Setting the mean nearest-neighbour distance of VAsCl (Amm2): a search over biaxial strain in the (100) plane

Target: a mean nearest-neighbour distance of 2.462 Å for VAsCl (Amm2), within 0.001 Å. Variable: biaxial strain in the (100) plane. Method: PBE+D3(BJ) in GPAW. The available settings are limited to -4.5, -3, -1.5 and 0 %.

Run 1 at 0 % yields 2.473 Å.

The result so far is too high, and stretching a crystal usually moves its atoms apart. This points to -1.5 %, which gives 2.462 Å.

This is within tolerance. The search ends.